### Search among crystals with the half-Heusler structure that contain antimony for a given minimum direct gap

This search looks for a minimum direct gap of 1.29 eV, within 0.04 eV, among 10 crystals with the half-Heusler structure that contain antimony. Each candidate is calculated in turn, using WC in Elk 10.4.9. The crystal structures were relaxed with PBEsol before these calculations.

The table lists the mean atomic mass of each candidate. These values are already known.

| candidate | mean atomic mass (u) |
|---|---|
| YNiSb | 89.79 |
| ZrCoSb | 90.64 |
| LuNiSb | 118.47 |
| VFeSb | 76.18 |
| LiMgSb | 51.00 |
| LuPdSb | 134.38 |
| ScNiSb | 75.14 |
| YPtSb | 135.25 |
| ScPdSb | 91.05 |
| TiCoSb | 76.19 |

The search relies on a rule for crystals with the half-Heusler structure that contain antimony. From earlier results, those with a higher mean atomic mass mostly show a smaller minimum direct gap.

We start with LiMgSb. It gives 1.73 eV. Too high. We pick a candidate with a higher mean atomic mass, VFeSb (76.18 u). The result is 0.98 eV. A linear estimate from the last two results gives a mean atomic mass of about 65.77 u. The closest remaining candidate is ScNiSb, at 75.14 u. The result is 1.28 eV. This crystal meets the target of 1.29 eV. The search ends here.